Finding a wanted transverse speed of sound among crystals that contain oxygen

The task is to find, among 10 crystals that contain oxygen, a crystal whose transverse speed of sound is 2.33 km/s to within 0.04 km/s. I run MACE-MPA-0 calculations in MACE for one candidate after another.

The table shows the volume per atom of the candidates, taken from earlier calculations.

\begin{tabular}{lr}
\hline
candidate & volume per atom (Å³) \\
\hline
Sr2TiRuO6 (Fm-3m) & 12.50 \\
Mg3ZnCd4O8 (P1) & 14.43 \\
Zr2Hf3SnO2 (C2) & 17.85 \\
Sc2TaNbO8 (P2) & 12.02 \\
HfTi2N2O (I4mm) & 10.65 \\
GaIn2Cu3O6 (P-3m1) & 13.40 \\
Li4TaNb2BiO12 (R3) & 11.37 \\
Zr4TeS3O4 (R3) & 16.26 \\
LuAl2InO6 (R3) & 10.52 \\
ZnGeSn2O6 (R3) & 12.56 \\
\hline
\end{tabular}

Within crystals that contain oxygen, the earlier data show that a larger volume per atom usually means a lower transverse speed of sound. This guides which crystal I look at next.

I begin the search with LuAl2InO6 and obtain a transverse speed of sound of 3.57 km/s. Since the value is too high, I choose a crystal with a larger volume per atom, namely Zr4TeS3O4 at 16.26 Å³. Its result is 2.70 km/s. Too high, so the next candidate should have a larger volume per atom. I pick Zr2Hf3SnO2, with 17.85 Å³, which gives 2.34 km/s. So this is the crystal the search was after, and I stop here.